The aim is to locate the biaxial strain in the (001) plane for which the minimum optical phonon frequency of WSi2 (I4/mmm) comes to 269.7 cm⁻¹ within 2.0 cm⁻¹, using PBE in CP2K. Runs are only possible at -3.6, -2.4, -1.2 and 0 %, so the answer has to come from one of those settings.

At 0 %, the first result is 256.9 cm⁻¹. The first run used the setting at the very end of the range, and its result was too low, so the search continued with the settings on the only side left, beginning with -1.2 %. It gave 270.8 cm⁻¹. The result is within the tolerance, which ends the search after two runs. For exactly 269.7 cm⁻¹, the interpolation between runs points to roughly -1.11 %.